A wanted formation energy for GaN (P4_2/mnm), reached by changing the share of Ga replaced by Al

At which share of Ga replaced by Al does the formation energy of GaN (P4_2/mnm) come to -0.60 eV/atom? The tolerance is 0.05 eV/atom. Runs are done with PBEsol in VASP 6.6.1. Calculations can be done for 0, 25, 50, 75 and 100 % and for no other settings.

Starting point: 75 %. Result: -1.25 eV/atom. The value lies below the target. A second run at 25 % should show the direction. It gives -0.79 eV/atom. Drawing a straight line through the two latest runs points to about 4 %. So the next run is at 0 %, which gives -0.57 eV/atom. This is within the tolerance. The search ends here.